Searching crystals that contain antimony for a target minimum direct gap

To find a crystal with a minimum direct gap of 2.2 eV within 0.1 eV among 11 crystals that contain antimony, candidates are calculated one after another with PBE+D3(BJ) in VASP 6.6.1.

The following table collects the formation energy of each candidate from earlier calculations.

| candidate | formation energy (eV/atom) |
|---|---|
| Sb2I3Cl3 (P31m) | -0.79 |
| Sb2S3 (Pnma) | -0.38 |
| AgSbH4O4 (P2/m) | -0.81 |
| Sb2SeSI2 (Pmc2_1) | -0.51 |
| SbI3 (P-31m) | -0.67 |
| ScSb3Te5Se (Pm) | -0.43 |
| In2Sb2Te3Se3 (Cm) | -0.27 |
| InBi2SbS6 (R3m) | -0.48 |
| GeSbSe (Pnna) | -0.09 |
| Cu2BiSbTe4 (P2_1/m) | -0.04 |
| CuSbS2 (Pnma) | -0.33 |

Earlier results for crystals that contain antimony show that those with a higher formation energy mostly have a smaller minimum direct gap, and this guides the choice of candidates.

Cu2BiSbTe4 comes first and gives 0.6 eV. With the result below the target, the search moves to a lower formation energy and takes Sb2I3Cl3 (-0.79 eV/atom), which gives 2.2 eV. This is the crystal sought, and the search ends.